## Locating the biaxial strain in the (0001) plane at which LuMn6Sn6 (P6/mmm) attains a given density of states near the Fermi level

At what biaxial strain in the (0001) plane does the density of states near the Fermi level of LuMn6Sn6 (P6/mmm) reach 0.62 states/eV per atom, within 0.01 states/eV per atom? We answer this with WC calculations in SIESTA. Prior to these calculations, the structures were relaxed with PBE. Runs are limited to -1, 0, +1 and +2 %, and no intermediate settings are available.

The first run, at 0 %, gives 0.59 states/eV per atom. The value falls short of the target. Since one run alone does not indicate the direction, we try +1 % next and obtain 0.62 states/eV per atom. This meets the target: at +1 % the value is 0.62 states/eV per atom, after two runs in total.